## Which share of Ge replaced by Si gives GeO2 (rutile) the volume per atom we want?

For GeO2 (rutile), which share of Ge replaced by Si gives a volume per atom of 8.6 Å³, within 0.1 Å³? I find out by running PBEsol calculations in Quantum ESPRESSO. Keep in mind that the calculations cover just 0, 25, 50, 75 and 100 %. Values in between were not computed.

At 0 %, the first result is 9.4 Å³.
My first run already used a setting at one end of the range, and its value came out too high. That leaves only settings on one side, so I try 50 % next. It gives 8.6 Å³.
That is close enough to 8.6 Å³, and the search ends.